To find a crystal among 9 crystals of space group Pmmm that contain aluminium with a transverse speed of sound of 3.148 km/s, within 0.100 km/s, the candidates were calculated one by one with PET-MAD-S 1.6, using UPET 0.3.1. Before the search, the mean nearest-neighbour distance of every candidate was available from earlier work, and these values were tabulated as follows.

```
candidate  mean nearest-neighbour distance (Å)
AlInBi2                                  3.044
Ti2AlCu                                  2.676
Li2Al3Ag3                                2.679
Sc3AlN4                                  2.151
Ti2AlGa                                  2.784
ZrAlB4                                   1.998
AlCuAgPt                                 2.650
Ta3Al5                                   2.741
Sc2AlInN4                                2.158
```

For crystals of space group Pmmm that contain aluminium, a larger mean nearest-neighbour distance had mostly coincided with a lower transverse speed of sound in earlier results, so candidates were selected with this in mind. The search began with Sc2AlInN4, which gave 5.226 km/s. To bring the value down, the search moved to a larger mean nearest-neighbour distance: Ti2AlCu, with 2.676 Å, gave 3.341 km/s. From the last two results, a straight line suggested a mean nearest-neighbour distance of about 2.729 Å. Among those left, Ta3Al5 was nearest at 2.741 Å, and its result was 3.159 km/s. This crystal met the target within the tolerance, which concluded the search after three runs.